**BaTiO3 (cubic perovskite): solving for the strain along [111] under uniaxial stress at a wanted volume per atom**

For BaTiO3 (cubic perovskite), I searched for the strain along [111] under uniaxial stress that gives a volume per atom of 12.956 Å³ within 0.010 Å³, using r2SCAN in VASP. There are no runs outside -1, 0, +1 and +2 %, so intermediate settings cannot be checked.

A first run at -1 % yields 12.804 Å³. The value so far is too low. Since stretching a crystal usually gives it more volume, the next setting to try is 0 %, which gives 12.880 Å³. The last two runs, joined by a straight line, reach the target at roughly +1.0 %. At +1 %, the nearest possible setting, the result is 12.957 Å³. That is within the tolerance of the target, so the search stops here after three runs.